## Screening crystals that contain germanium for a target volume per atom

Among 13 crystals that contain germanium, the search looks for a volume per atom of 27.00 Å³, within 0.60 Å³. Each candidate is calculated in turn with r2SCAN+rVV10 in VASP 6.6.1. The candidates and their known mean atomic masses:

```
candidate             mean atomic mass (u)
Si5Ge3 (P-43m)                          45
Si11Ge (C2)                             32
Zr3Ge3N8 (R3)                           43
Ge5Sn3Se4S4 (Pm)                        73
ScGe2SbTe5 (R3m)                       106
SiGe (wurtzite)                         50
Mg2Ge (antifluorite)                    40
Sc2Ge3Te4Se2 (R3m)                      89
CoPt3Si3Ge (Pm)                        100
Zr2Si4GeC5 (P3m1)                       36
Si3GeC4 (Pm-3m)                         26
GePbSe2 (P4mm)                         109
Ge4Se3S (Cm)                            70
```

The choice is guided by earlier results for crystals that contain germanium: where the mean atomic mass is higher, the volume per atom is mostly larger as well.

For Si5Ge3, the first candidate, the result is 20.96 Å³. The result falls short, so the search moves to a higher mean atomic mass: Ge5Sn3Se4S4 (73 u) yields 23.70 Å³. On a straight line through the last two points, the target lies near a mean atomic mass of 107 u. ScGe2SbTe5 (106 u) is nearest and yields 29.83 Å³. A straight line through the last two results puts the target at a mean atomic mass of about 91 u. Of those left, Sc2Ge3Te4Se2 comes nearest (89 u) and gives 26.86 Å³. This is the crystal that was sought, and the search ends.